Using r2SCAN in GPAW, I search for the strain along [001] under uniaxial stress at which the band gap of Al3InSbP3 (Pmm2) equals 1.101 eV, within 0.008 eV. The settings at which I am able to carry out runs are -1, 0, +1 and +2 %.

At 0 % the calculation gives 1.210 eV.
That is too high, and a single run does not tell me which way to go, so I make a second run at +2 %. It gives 1.103 eV.
The result is close enough to the target, so I end the search after two runs.